### Screening point defects in crystals that contain sulfur for a crystal with a given change in volume per atom

The question here is which of 16 point defects in crystals that contain sulfur has a change in volume per atom of -1.2 %, within 0.2 %. The change in volume per atom is calculated with optB88-vdW in CP2K 2026.2, one candidate at a time. The following table gives the distance to the site's neighbours of the candidates, as found in earlier calculations.

```
candidate   crystal structure                                                              defect  mean distance to neighbours (Å)
NbWTe2S2                P-6m2                                          Re-doped, cell of 24 atoms                            2.454
Sn2TeS3                  P3m1                                          Cl-doped, cell of 24 atoms                            2.885
ZrSnSe2S2                P2/m                                                             12.5% P                            2.646
Pb2SeS                   R-3m                                           I-doped, cell of 28 atoms                            3.379
NbSn2Se3S3               P3m1                                          Te-doped, cell of 36 atoms                            2.873
Se5S                       P1                                                              10% Sb                            2.715
HfTiSn2S8                  Cm                                          Bi-doped, cell of 24 atoms                            2.729
CdPbTeS                   R3m                                          Bi-doped, cell of 28 atoms                            3.092
Mo2SeS3                  P3m1                                           P-doped, cell of 24 atoms                            2.429
HfTeS                    P3m1                                          As-doped, cell of 27 atoms                            2.618
NbSnS4                  P-3m1                                          Ga-doped, cell of 24 atoms                            2.481
TaNbTe2SeS               P3m1                                           N-doped, cell of 36 atoms                            2.048
Pt4Se7S                    Pm                                                            7.14% As                            2.549
W2Te3S                     Pm                                                              25% Sb                            2.727
SnPbTeS                   R3m                                           I-doped, cell of 28 atoms                            3.434
PtSnS4                  P-3m1  Bi-doped, +2% biaxial strain in the (0001) plane, cell of 24 atoms                            2.732
```

The choice is guided by a trend seen in earlier results for point defects in crystals that contain sulfur: a larger distance to the site's neighbours mostly comes with a larger change in volume per atom.

A first calculation for ZrSnSe2S2 with 12.5% P yields a change in volume per atom of -0.2 %. Being above the target, this points to a smaller distance to the site's neighbours, so we try P-doped Mo2SeS3 at 2.429 Å. It yields -1.2 %. This crystal is the one we were looking for, found after two runs.